# Searching among crystals of space group P4mm that contain iridium for a chosen maximum zone-centre phonon frequency without LO shift

This section asks which of 11 crystals of space group P4mm that contain iridium reaches a maximum zone-centre phonon frequency without LO shift of 253.19 cm⁻¹, to within 6.00 cm⁻¹. Candidates are calculated one by one with PET-OMat-S in UPET. The table below lists the volume per atom for each candidate. The values come from earlier calculations.

\begin{tabular}{lr}
\hline
candidate & volume per atom (Å³) \\
\hline
CuIrMo2 & 14.59 \\
Al3NiRhIr & 13.11 \\
Mn3Ir3Sn2 & 15.49 \\
TiCoIr2 & 14.20 \\
CoNi2IrSi8 & 13.72 \\
CoIr3Si2Ge2 & 14.25 \\
AlCuIrRu & 13.46 \\
TiAlIrRu & 14.22 \\
TaIrRuGe & 15.09 \\
Al3CoPtIr & 13.39 \\
Al2CuIr & 14.10 \\
\hline
\end{tabular}

Among crystals of space group P4mm that contain iridium, a larger volume per atom mostly goes with a lower maximum zone-centre phonon frequency without LO shift, as earlier results show. The search uses this to choose the next candidate.

Beginning with AlCuIrRu, the calculated maximum zone-centre phonon frequency without LO shift is 312.45 cm⁻¹. Since the result lies above the target, a crystal with a larger volume per atom is taken next: Al2CuIr, at 14.10 Å³, which gives 360.68 cm⁻¹. The rule of thumb fails for Al2CuIr, whose result moved away from the target. The volume per atom does not determine everything. Since the result lies above the target, a crystal with a larger volume per atom is taken next: TaIrRuGe, at 15.09 Å³, which gives 238.07 cm⁻¹. A result that is too low calls for a smaller volume per atom. The candidate CuIrMo2 has 14.59 Å³. It yields 212.75 cm⁻¹. Contrary to expectation, CuIrMo2 lies further from the target. This shows that the volume per atom alone does not decide the outcome. Being below the target, this calls for a candidate with a smaller volume per atom. TiCoIr2, at 14.20 Å³, gives 254.18 cm⁻¹. With this result, the target of 253.19 cm⁻¹ is met within the tolerance. The crystal sought has thus been found.